Among 12 crystals that contain indium, which one reaches an elastic constant C33 of 269.60 GPa, to within 10.00 GPa? Candidates are calculated one by one with r2SCAN in the unnamed code.

Earlier calculations provide the formation energy for all candidates, listed here.

\begin{tabular}{lrr}
\hline
candidate & structure & formation energy (eV/atom) \\
\hline
ScAl2In3N6 & P31m & -0.8368 \\
Ga5InAs6 & P3m1 & -0.4178 \\
In2ICl & P4/mmm & -0.7160 \\
GaIn5As6 & P31m & -0.3891 \\
In6SbAs5 & P3m1 & -0.3498 \\
NaIn2 & P6\_3/mmc & -0.2307 \\
InAg2Au & P-3m1 & 0.0077 \\
InAlN2 & P4/mmm & -0.3854 \\
YIn2N3 & P-3m1 & -0.6118 \\
YScInN3 & P3m1 & -1.3273 \\
AlInO3 & R3c & -2.5202 \\
ScInCu2O4 & P-3m1 & -1.9622 \\
\hline
\end{tabular}

For crystals that contain indium, those whose formation energy is higher have mostly had an elastic constant C33 that is lower, according to earlier results. That guides which candidate comes next.

1. The calculation for In2ICl, the first candidate, gives 38.26 GPa.
2. Below target. The next choice is AlInO3, with a lower formation energy of -2.5202 eV/atom, giving 269.75 GPa.

This is the crystal that was looked for, so the search ends here.